Biaxial strain in the (0001) plane required for a target density in ZrCo6SiGe5 (P6mm)

At which biaxial strain in the (0001) plane does the density of ZrCo6SiGe5 (P6mm) come to 7.742 g/cm³, to within 0.040 g/cm³? Calculations with LAK in VASP are used to find out. Settings other than -3, -1.5, 0, +1.5 and +3 % cannot be run.

A first calculation at 0 % yields 8.103 g/cm³. The last value is too high. Because stretching a crystal usually lowers its density, the search moves to +1.5 %. The result there is 7.927 g/cm³. A linear estimate from the last two points puts the target near +3.1 %. The run at +3 %, the closest available setting, gives 7.756 g/cm³. The result is within the tolerance, so no further runs are needed. Total: three runs.

For reference, the runs are tabulated below in the order in which they were carried out.

| strain (%) | density (g/cm³) |
|---|---|
| 0 | 8.103 |
| 1.5 | 7.927 |
| 3 | 7.756 |